**Finding the share of O replaced by N that gives GaCuW2O8 (P2) a chosen lattice parameter a**

We look for the share of O replaced by N at which the lattice parameter a of GaCuW2O8 (P2) reaches 4.5904 Å within 0.0020 Å, and answer this with PBEsol calculations in the unnamed code. Calculations are possible at 0, 3.12, 6.25 and 12.5 % and at no intermediate or further settings.

We start at 3.12 % and obtain 4.5939 Å.

This lies above the target, and a single run does not show which way to go, so we make a second run at 0 %, which gives 4.5984 Å.

The last two runs, joined by a straight line, point to about 5.5 %. At 6.25 %, the nearest available setting, the result is 4.5863 Å.

Since 3.12 % and 6.25 % are adjacent settings whose results lie on either side of 4.5904 Å, and neither lies within the tolerance, the search stops here. It reports 3.12 % as the closest, with 4.5939 Å, and estimates from a straight line that the target corresponds to about 4.6 %.